For Gd3SbC (Pm-3m), at which share of Gd replaced by Y does the mean nearest-neighbour distance come to 2.6820 Å within 0.0020 Å? This is settled by MACE-MPA-0 calculations in MACE. The set-up allows 0, 33.3, 66.7 and 100 % only, so any answer has to come from one of these.

Starting at 100 %, the result is 2.6451 Å. As the opening run used the end-most setting and the result was too low, the search can only go one way from here. 66.7 % gave 2.6520 Å. That step helped but fell short, and the next run goes on to 0 %. Result: 2.6818 Å. This meets the target of 2.6820 Å to within the tolerance, and the search ends.

Table of runs below, listed in the order they were carried out.

```
share replaced (%)  mean nearest-neighbour distance (Å)
100                                              2.6451
66.7                                             2.6520
0                                                2.6818
```